For Sr3CoIrO6 (R-3c), the mean nearest-neighbour distance should reach 2.184 Å, within 0.001 Å. The task is to find the biaxial strain in the (0001) plane at which this happens. Each run is a CHGNet 0.3.0 calculation in the chgnet package. Results can be computed for 0, +1.5, +3 and +4.5 %, but not for any other setting.

The first run, at +4.5 %, gives 2.197 Å. So far the result is too high. Since stretching a crystal usually moves its atoms apart, the next setting should be +1.5 %. The run with +1.5 % gives 2.185 Å. The result matches 2.184 Å within the tolerance. So the search stops after two runs.